We vary the biaxial strain in the (0001) plane for GaAlAs2 (P3m1). The goal is a minimum direct gap of 0.961 eV, within 0.040 eV. The calculations use G0W0@PBEsol in VASP. These calculations start from structures relaxed with r2SCAN. Only a fixed set of settings is available. These are 0, +1.2, +2.4 and +3.6 %.

A first run at 0 % gives 1.741 eV.

The first run used the setting at one end of the range, and its result was too high. Only settings on one side of it are left. The next run uses +1.2 %. It gives 1.508 eV.

By a straight line through the last two points, the target lies at about +4.0 %. We run at +3.6 %, the nearest setting. This gives 0.975 eV.

This value is close enough to the target. No further runs are needed.